The question is which of 15 crystals that contain nickel reaches a density of 3.5 g/cm³, within 0.3 g/cm³. Each candidate is calculated in turn, with PBE in VASP. For every candidate, the mean atomic mass is known in advance. It is listed below.

\begin{tabular}{lrr}
\hline
candidate & structure & mean atomic mass (u) \\
\hline
HfNiSi & half-Heusler & 88.4 \\
Al5CoNi2PtRu & Amm2 & 60.7 \\
FeNi & R-3m & 57.3 \\
Fe3CoNi5Pt3 & Pmm2 & 92.1 \\
CaNiF3 & cubic perovskite & 31.2 \\
MnFe2CoNi8 & Pmm2 & 57.9 \\
CoNiSi & half-Heusler & 48.6 \\
Fe2Ni5Ir & I4/mmm & 74.7 \\
Co2Ni3O5 & R-3m & 37.4 \\
Mn3NiN & P-4m2 & 47.5 \\
Na4MnNiCl8 & P2/m & 34.9 \\
NiPtSi & P3m1 & 94.0 \\
Fe3Ni2 & Immm & 57.0 \\
CoNiSi2Sb2 & R3m & 69.6 \\
Co3Ni4PtSi4 & Pm & 59.9 \\
\hline
\end{tabular}

Among crystals that contain nickel, a higher mean atomic mass mostly goes with a higher density, according to earlier results. We use this to choose the next candidate.

Start with HfNiSi. The run gives 9.1 g/cm³.

The result is too high. Next is a crystal with a lower mean atomic mass: Mn3NiN, with 47.5 u. It gives 7.1 g/cm³.

Too high. So the next candidate has a lower mean atomic mass. This is CaNiF3, at 31.2 u. Result: 3.7 g/cm³.

This is the crystal we were looking for. No further candidate is needed.